# Biaxial strain in the (001) plane that gives CaS (rock salt) the wanted band gap

The workflow varies the biaxial strain in the (001) plane for CaS (rock salt). It stops when the calculated band gap is within 0.01 eV of 4.09 eV. All runs use PBE0 in VASP 6.6.1. The structures used here come from a prior relaxation with PBE. Runs are possible only at the following settings: -1.5, -0.75, 0, +0.75 and +1.5 %.

A first calculation is made at 0 %. It returns 4.16 eV.
This value is too high. A single run does not show which direction lowers it. A second run is therefore made at -0.75 %. It gives 4.12 eV.
Fitting a straight line to the last two runs gives an estimate of -1.31 %. The run is made at -1.5 %, the nearest available setting. The result is 4.09 eV.
The result is close enough to the target. The search finishes after three runs.